Which of 10 crystals of space group R-3c has an elastic constant C13 of 47 GPa, within 2 GPa? The elastic constant C13 is calculated with PET-OMat-S in UPET, one candidate at a time.

From earlier calculations, the formation energy is known for every candidate:

```
candidate,formation energy (eV/atom)
Cu2Br3,-0.38
Al2S3,-1.02
Al5Co,-0.10
Ga2S3,-0.48
Al5Cu,0.01
CrAl5,-0.10
NbAl5,-0.23
Co3C,0.12
Al5Ru,-0.28
Pd2RuBi3,-0.06
```

Among crystals of space group R-3c, a higher formation energy has mostly gone with a higher elastic constant C13 in earlier results. The search uses this as a guide.

The search begins with Al5Co, which gives 99 GPa.

Too high. Next comes Ga2S3, whose formation energy is lower at -0.48 eV/atom, and it gives 47 GPa.

This is within the tolerance of the target, so this crystal is the one sought.